**Finding a chosen density of states near the Fermi level among crystals that contain cobalt**

Which of 11 crystals that contain cobalt has a density of states near the Fermi level of 0.71 states/eV per atom, within 0.03 states/eV per atom? The density of states near the Fermi level is calculated for one candidate at a time. The calculations use vdW-DF-cx in SIESTA. The crystal structures were relaxed beforehand with PBE. The mean atomic mass is already available for all candidates. The table gives it.

| candidate | mean atomic mass (u) |
|---|---|
| MnCoB8 (P2/m) | 20.0 |
| CoNiPt (Imm2) | 104.2 |
| Fe3Co2Ni (P-3m1) | 57.3 |
| Co2NiSi6 (Immm) | 38.3 |
| Co2NiW3 (P-3m1) | 121.3 |
| CoGe (C2/m) | 65.8 |
| CoCu (I4_1/amd) | 61.2 |
| Mn3CoSi4 (R3) | 42.0 |
| SrCo2As2 (I4/mmm) | 71.1 |
| FeCoB2 (Amm2) | 34.1 |
| CoRh (R-3m) | 80.9 |

The choice is guided by earlier results. In crystals that contain cobalt, the mean atomic mass and the density of states near the Fermi level mostly rise together. A higher mean atomic mass points to a higher density of states near the Fermi level.

1. Co2NiSi6 is calculated first. The result is 0.22 states/eV per atom.
2. The value is too low. The next crystal, CoRh, has a higher mean atomic mass: 80.9 u. It gives 1.55 states/eV per atom.
3. A linear estimate points to a mean atomic mass of roughly 54.0 u. Of the remaining crystals, Fe3Co2Ni is closest, with 57.3 u. The calculation gives 1.25 states/eV per atom.
4. This lies above the target. A lower mean atomic mass should help. Mn3CoSi4 is taken next, with a mean atomic mass of 42.0 u. The result is 0.73 states/eV per atom.

The value lies within the tolerance. The crystal we wanted has been found.